**Which of the crystals that contain silicon has the required Grüneisen parameter**

Given 11 crystals that contain silicon, we look for one whose Grüneisen parameter equals 1.603 within 0.060, calculating candidates one by one with PET-OMAD-S in UPET.

For each candidate, the formation energy from earlier calculations is:

```
candidate,formation energy (eV/atom)
Pd2Si (antifluorite),-0.6975
TiPtSi (half-Heusler),-0.9819
BaSi2 (CdI2 type),-0.4122
Si2Sn (P3m1),0.1322
SiGe (Pmma),0.0104
SiGe2 (I4_1/amd),0.0101
SiC (zinc blende),-0.2738
NbRuSi (half-Heusler),-0.3301
ZnCu2SiSe4 (I-42m),-0.3856
CdSiAs2 (I-42d),-0.0973
TiSiSe (P4/nmm),-0.9691
```

Among crystals that contain silicon, a higher formation energy mostly goes with a smaller Grüneisen parameter, according to earlier results. The search uses this rule. For Si2Sn, the first candidate, the calculation gives 0.416. This is too low, so a crystal with a lower formation energy is tried next: Pd2Si, whose formation energy is -0.6975 eV/atom. It gives 2.074. A straight line through the last two results puts the target at a formation energy of about -0.4618 eV/atom. Of the remaining candidates, BaSi2 comes nearest (-0.4122 eV/atom). It gives 1.018. The search stops here after three runs. The rule and the data collected up to this point place the formation energy of the wanted crystal between -0.6975 eV/atom and -0.4122 eV/atom, and none of the remaining candidates falls in that range. Of all results, Pd2Si's value of 2.074 came closest.